Here the task is to find the biaxial strain in the (110) plane that brings the density of BaZrO3 (cubic perovskite) to 6.34 g/cm³, with a tolerance of 0.01 g/cm³. The runs are done with rigid-ion Morse in LAMMPS 22 Jul 2025. I can only run the calculation at -1.6, -0.8, 0, +0.8 and +1.6 %, so I will restrict the search to these settings.

At +0.8 % I obtain 6.15 g/cm³. Since the value is too low and stretching a crystal usually lowers its density, I shift to 0 %. The result there is 6.21 g/cm³. A linear estimate based on the last two runs points to about -1.73 %. At -1.6 %, the nearest available setting, the result is 6.34 g/cm³. This is near enough to 6.34 g/cm³, and the search is finished.